## Step by step: setting the in-plane stress of Zn2CdS3 (P3m1) with the biaxial strain in the (0001) plane

For Zn2CdS3 (P3m1), we want to find the biaxial strain in the (0001) plane at which the in-plane stress comes to -1.522 GPa, within 0.300 GPa. We answer this with calculations using Stillinger-Weber in LAMMPS 22 Jul 2025. We cannot choose any setting we like here. The only ones we can run are -2.4, -1.2, +1.2 and +2.4 %.

To start, we run the calculation at -2.4 %. It gives -3.065 GPa. At this point the result is too low. Here a basic fact helps us: more stretching needs more tensile stress. Following it, we choose -1.2 % for the next run and obtain -1.668 GPa. This is close enough to the target of -1.522 GPa, so the search ends after two runs.